**Exercise: finding a wanted effective electron mass among crystals of three elements**

Exercise: search 9 crystals of three elements for an effective electron mass of 0.358 mₑ. The tolerance is 0.020 mₑ. We calculate one candidate at a time with PBEsol in VASP 6.6.1. Earlier calculations provide one number per candidate, the minimum direct gap. The table shows them.

<table>
<tr><th>candidate</th><th>structure</th><th>minimum direct gap (eV)</th></tr>
<tr><td>Sc2SO2</td><td>P6_3/mmc</td><td>2.7</td></tr>
<tr><td>Li6I3N</td><td>P-3m1</td><td>2.2</td></tr>
<tr><td>Ag5Br2Cl3</td><td>Immm</td><td>0.7</td></tr>
<tr><td>Cd3Se2S</td><td>Cm</td><td>0.6</td></tr>
<tr><td>TeSO6</td><td>R-3</td><td>1.5</td></tr>
<tr><td>Zn4Te3Se</td><td>P-4m2</td><td>1.1</td></tr>
<tr><td>KAu3Se2</td><td>P-3m1</td><td>1.4</td></tr>
<tr><td>RbLuS2</td><td>R-3m</td><td>2.9</td></tr>
<tr><td>Mg2AsI</td><td>R3m</td><td>0.7</td></tr>
</table>

Among crystals of three elements, a larger minimum direct gap mostly goes with a larger effective electron mass. This is known from earlier results. It helps us choose the next candidate. First we take Zn4Te3Se. Its effective electron mass is 0.084 mₑ. The result falls short of the target. The next candidate should have a larger minimum direct gap. We take Li6I3N, whose minimum direct gap is 2.2 eV, and obtain 0.365 mₑ. This lies within the tolerance. The search therefore stops at this crystal.